Among 17 crystals of three elements, the aim was a density of 3.56 g/cm³ to within 0.40 g/cm³. Each candidate was calculated in turn with PBEsol in GPAW. Each candidate's mean atomic mass, known beforehand, is listed here.

| candidate | structure | mean atomic mass (u) |
|---|---|---|
| Ca2SnSb | Amm2 | 80.2 |
| Si7GeC8 | F-43m | 22.8 |
| Pt4TeSe7 | Cm | 121.7 |
| Zr3Si3N8 | P-6 | 33.6 |
| Be2TeSe | P-4m2 | 56.1 |
| Al5NiW2 | P4/mmm | 70.2 |
| Al2CoRh | P4/mmm | 54.0 |
| GaAl3As4 | Pmm2 | 56.3 |
| Ga3InAs4 | P-4m2 | 78.0 |
| CdSnS2 | I4/mcm | 73.8 |
| LuInAu2 | Heusler | 170.9 |
| K2TaCl6 | Fm-3m | 52.4 |
| AlSbAs2 | P-4m2 | 74.6 |
| Nb7NiSi8 | Pm | 58.4 |
| FePdPt2 | P4/mmm | 138.1 |
| Al4CoRh | P4/mmm | 45.0 |
| CoPdB | Fmmm | 58.7 |

Among crystals of three elements, earlier results had shown that the density was mostly higher where the mean atomic mass was higher. We used this to pick candidates. The density of GaAl3As4, the first candidate, was 4.07 g/cm³. This was too high, so the next candidate had a lower mean atomic mass: Al2CoRh, at 54.0 u. It gave 7.27 g/cm³. For Al2CoRh, the value went the wrong way, which showed that the mean atomic mass was not the only factor. We carried on. Since the result was too high, we chose Si7GeC8, with a lower mean atomic mass of 22.8 u. It gave 3.58 g/cm³. Si7GeC8 met the target with 3.58 g/cm³, after three runs.